This part of the data set asks which of 10 crystals of space group I4/mmm has a c-axis thermal expansion coefficient at 300 K of 13.0 ×10⁻⁶/K, within 0.3 ×10⁻⁶/K. The c-axis thermal expansion coefficient at 300 K is calculated for one candidate at a time with PBEsol in VASP. For each candidate, the Debye temperature is already known from previous calculations. These values are listed below.

| candidate | elastic Debye temperature (K) |
|---|---|
| Sc3AlN4 | 930.3 |
| Sc3InN4 | 732.6 |
| VAl3 | 707.6 |
| Al2GaN3 | 972.3 |
| TiGa3 | 457.6 |
| SrCu2Se2 | 239.7 |
| NbMo2 | 432.2 |
| V2Sn | 427.9 |
| Sc3GaN4 | 803.4 |
| VNi3 | 541.2 |

Within crystals of space group I4/mmm, previous results show an opposite trend between the two properties: as the Debye temperature increases, the c-axis thermal expansion coefficient at 300 K mostly decreases. The next candidate is chosen with this in mind.

First, Sc3GaN4 is calculated. Its c-axis thermal expansion coefficient at 300 K is 8.9 ×10⁻⁶/K. To bring the result up, the search picks a crystal with a lower Debye temperature: TiGa3 (457.6 K). It gives 12.1 ×10⁻⁶/K. Drawing a straight line through the last two points gives a Debye temperature of roughly 360.3 K for the target, and the nearest remaining candidate, V2Sn (427.9 K), yields 10.0 ×10⁻⁶/K. V2Sn did not follow the rule of thumb: its result lies further from the target. The Debye temperature is therefore not all that matters. The search goes on. To bring the result up, the search picks a crystal with a lower Debye temperature: SrCu2Se2 (239.7 K). It gives 12.9 ×10⁻⁶/K. This crystal fits the search, and no further candidates are needed.